We searched for the strain along [11-20] under uniaxial stress that brought the volume per atom of Si (P6_3/mmc) to 20.20 Å³, to within 0.02 Å³, using PBEsol calculations in VASP 6.6.1. Only a fixed set of settings was available for the simulations: 0, +0.8, +1.6 and +2.4 %.

At +2.4 %, the starting point, the result was 20.32 Å³. The value so far was too high. Since stretching a crystal usually gives it more volume, the next run used +1.6 %, which gave 20.24 Å³.

The change was in the right direction but too small, so +0.8 % was tried next and gave 20.15 Å³. The search ended without a match. Between +0.8 % and +1.6 %, adjacent in the list of settings, the result passed through 20.20 Å³, but neither run was close enough. The nearer result belonged to +1.6 %, at 20.24 Å³. Drawing a straight line between the two suggested the target would be reached at roughly +1.24 %.